**Finding the strain along [0001] under uniaxial stress that gives AlBN2 (P3m1) the wanted band gap**

The goal is a band gap of 4.280 eV, within 0.030 eV, for AlBN2 (P3m1). The setting to adjust is the strain along [0001] under uniaxial stress, and each run uses BLYP in VASP. Before these calculations, the structures had been relaxed with another method, PBEsol. For this exercise, the available settings are limited to -1.2, 0, +1.2 and +2.4 %.

A first calculation at 0 % yields 4.510 eV. At this point the result is too high, but one run cannot show the direction. A second run at −1.2 % yields 4.667 eV.

From a linear estimate based on the last two runs, the target lies near +1.8 %. The closest setting we can use is +1.2 %, giving 4.362 eV. The last two runs, joined by a straight line, point to about +1.8 %. At +2.4 %, the nearest setting available, the result is 4.224 eV. Between the neighbouring settings +1.2 % and +2.4 %, the results bracket 4.280 eV, yet both miss the tolerance. Of the two, +2.4 % comes closest with 4.224 eV. Interpolating linearly, the target would be reached near +1.9 %.

To summarise, the next table shows all of these runs in the order they were performed.

| strain (%) | band gap (eV) |
|---|---|
| 0 | 4.510 |
| −1.2 | 4.667 |
| 1.2 | 4.362 |
| 2.4 | 4.224 |